Goal: a maximum zone-centre phonon frequency without LO shift of 430 cm⁻¹ for ZnCdSeS (P3m1), within 1 cm⁻¹, by adjusting the biaxial strain in the (0001) plane. Calculations: Stillinger-Weber, LAMMPS 22 Jul 2025. Runs are possible at -2.25, -1.5, -0.75 and 0 % and at no other settings.

I began with 0 % and got 425 cm⁻¹. The next run uses -1.5 % and gives 434 cm⁻¹. I chose it because the first run, made at the extreme setting, gave a result that was too low, so only settings on one side were left.

From a linear estimate over the last two runs, the target should be near -0.83 %. The nearest setting I can use is -0.75 %: 430 cm⁻¹. That is within the tolerance, so the search ends here.

For reference, I have collected all of these runs below in the order I ran them.

| strain (%) | max. phonon at Γ, no LO shift (cm⁻¹) |
|---|---|
| 0 | 425 |
| -1.5 | 434 |
| -0.75 | 430 |